Choosing the shear strain between [100] and [001] for a set maximum zone-centre phonon frequency without LO shift in Al2AsP (P-4m2)

Wanted is the shear strain between [100] and [001] at which the maximum zone-centre phonon frequency without LO shift of Al2AsP (P-4m2) comes to 413.72 cm⁻¹, give or take 0.40 cm⁻¹. The answer comes from calculations with PET-MAD-S 1.6 in UPET 0.3.1. The available settings are limited to 0, +1.8, +3.6 and +5.4 %.

The first run, at +1.8 %, gives 410.49 cm⁻¹.
The value is below the target. With one point the direction is unknown. A second run at +3.6 % gives 413.85 cm⁻¹.
This meets the target of 413.72 cm⁻¹. The search took two runs.
The runs, interpolated, place exactly 413.72 cm⁻¹ near +3.53 %.